The target is a maximum gap near the Fermi level of 1.541 eV, within 0.050 eV. There are 9 point defects in crystals that contain arsenic to choose from. Candidates are calculated one by one, using r2SCAN in the unnamed code. Each candidate's distance to the site's neighbours comes from an earlier calculation. The table gathers these values.

| candidate | crystal structure | defect | mean distance to neighbours (Å) |
|---|---|---|---|
| AlInAsP | R3m | S-doped, +3% biaxial strain in the (0001) plane, cell of 28 atoms | 2.6169 |
| Al4AsP3 | Amm2 | S-doped, cell of 48 atoms | 2.4480 |
| Al8SbAs7 | C2 | 14.3% Sn | 2.6431 |
| Ga2SbAs | Pmm2 | 16.7% Sn | 2.6097 |
| Ga3InAs4 | Amm2 | Sn-doped, cell of 32 atoms | 2.6118 |
| AlGa5As3P3 | Pm | Bi-doped, cell of 24 atoms | 2.6090 |
| AlAs | wurtzite | P-doped, cell of 48 atoms | 2.3944 |
| Zn2Si2As3P | C2 | Sn-doped, cell of 48 atoms | 2.5584 |
| GaAlAs2 | Cm | Si-doped, cell of 36 atoms | 2.4046 |

The choice is guided by earlier results. In point defects in crystals that contain arsenic, the distance to the site's neighbours and the maximum gap near the Fermi level mostly move in opposite directions. A larger distance to the site's neighbours points to a smaller maximum gap near the Fermi level. The first calculation is for Si-doped GaAlAs2. It gives a maximum gap near the Fermi level of 1.638 eV. That is too high. So the next crystal should have a larger distance to the site's neighbours. The choice is S-doped Al4AsP3, with a distance to the site's neighbours of 2.4480 Å. It gives 1.601 eV. A straight line through the last two results puts the target at a distance to the site's neighbours of about 2.5184 Å. Among the crystals left, Sn-doped Zn2Si2As3P comes nearest, at 2.5584 Å. It gives 1.433 eV. Consider where the search now stands. Judging by the results and the search rule, the wanted distance to the site's neighbours lies between 2.4480 Å and 2.5584 Å. Every candidate still untried falls outside this interval. The best result so far is that of S-doped Al4AsP3. It reached 1.601 eV. The search therefore closes without a match.